We look among 8 crystals that contain arsenic for one with a band gap of 0.47 eV, within 0.04 eV. The band gap is calculated with PBEsol in GPAW with local orbitals, one candidate after another. These calculations start from structures relaxed with HSE06, not with the method used for the properties themselves. For every candidate we already know the mean atomic mass, as given in the following table.

| candidate | mean atomic mass (u) |
|---|---|
| Ga4SbAs3 (Pm) | 78.2 |
| ZnSnAsP (P-4) | 72.5 |
| LiAsSe2 (R3m) | 60.0 |
| ZnSnAs2 (I-42d) | 83.5 |
| ZnSnAsP (I2_12_12_1) | 72.5 |
| InAsF6 (R-3) | 38.0 |
| BeCdSi2As4 (I-4) | 59.7 |
| Mg2AsP7 (P1) | 34.0 |

The search is guided by a trend seen in earlier results for crystals that contain arsenic, namely that those with a higher mean atomic mass mostly have a smaller band gap.

Our first calculation is for InAsF6, and the result is 3.94 eV. We are above the target, so a crystal with a higher mean atomic mass comes next. For Ga4SbAs3, with 78.2 u, the value is 0.00 eV. Since the value is too low, we choose ZnSnAsP (P-4), which has a lower mean atomic mass of 72.5 u. The calculation yields 0.31 eV. To raise the value, the next candidate is LiAsSe2, with a lower mean atomic mass, namely 60.0 u. Its result is 0.49 eV. With this value inside the tolerance, the search is complete after four runs, and this crystal is the one sought.